## Finding the pressure that gives TiVSi (R3m) the wanted lattice parameter a

We're searching for the pressure that gives TiVSi (R3m) a lattice parameter a of 6.7037 Å, plus or minus 0.0090 Å, by running PBEsol in GPAW at several settings. The set of possible runs is limited to 0, 3, 6 and 12 GPa.

So first we try 0 GPa. That gives 6.8790 Å. The current value is too high. It is known that pressure usually shortens the lattice parameters. Following that, the next setting is 3 GPa, with a result of 6.8301 Å. A straight line through the last two results hits the target at roughly 10.8 GPa. The nearest setting to that is 12 GPa, which gives 6.7067 Å. So the result falls within the tolerance, and the search is finished after three runs.